## Among crystals of space group Cm, a crystal with the wanted band gap

Which of these 8 crystals of space group Cm has a band gap of 0.39 eV, to within 0.04 eV? We work through them one at a time with PBE+D3(BJ) in GPAW 26.7.0. The atomic positions and cell shapes used here were obtained earlier with PBE.

We have the mean atomic mass for all candidates in hand. Here it is.

\begin{tabular}{lr}
\hline
candidate & mean atomic mass (u) \\
\hline
GaInN2 & 53 \\
Al3Ga3Bi2SbAs3 & 88 \\
AlGa3SbAs3 & 73 \\
Al5GaIn2As6N2 & 57 \\
ZnCdSeS & 72 \\
Al3GaO6 & 25 \\
AlGa5Sb3P3 & 69 \\
In5Sb2As2P & 100 \\
\hline
\end{tabular}

A useful guide for crystals of space group Cm: in earlier results, a higher mean atomic mass mostly came with a smaller band gap. We choose candidates with this in mind.

First up is Al3GaO6, with a result of 3.55 eV. That is too high, so next we take a crystal with a higher mean atomic mass: Al3Ga3Bi2SbAs3, whose mean atomic mass is 88 u. It gives 0.00 eV. From the two latest results, a straight line gives a mean atomic mass of roughly 81 u. Among those left, AlGa3SbAs3 is nearest with 73 u, and its result is 0.17 eV. A linear estimate from the last two results points to a mean atomic mass of about 54 u. The closest remaining candidate is GaInN2, at 53 u. It gives 0.38 eV. This is close enough to the target of 0.39 eV, and the search ends with this crystal after four runs.